We search 13 crystals of space group P-1 for a formation energy of -1.7352 eV/atom within 0.1000 eV/atom, running r2SCAN in the unnamed code for one candidate after another. For each candidate, the mean nearest-neighbour distance is already known from previous calculations:

```
candidate      mean nearest-neighbour distance (Å)
Na4Ag5P3                                      2.50
Ta2NbWO8                                      1.99
TaNbV2Se8                                     2.53
Al3GaAs2P2                                    2.37
Nb2Cu3O8                                      1.90
SrCaMg2O8                                     1.73
ZrHfSi4                                       2.56
Sc8Al2GaInN12                                 2.17
KLi3PbO4                                      2.04
TiTa8NbMo2                                    2.76
NbAlO4                                        1.79
ZrHfTi2Si4                                    2.53
ZrHfPb4                                       3.08
```

For crystals of space group P-1, earlier results link a larger mean nearest-neighbour distance to a higher formation energy in most cases. This trend guides which candidate is tried next.

The search begins with TaNbV2Se8, whose formation energy is -0.8021 eV/atom.

That is too high, so a crystal with a smaller mean nearest-neighbour distance comes next: Sc8Al2GaInN12, with a mean nearest-neighbour distance of 2.17 Å. It gives -1.6438 eV/atom.

With this result, the sought crystal is found and the search is complete.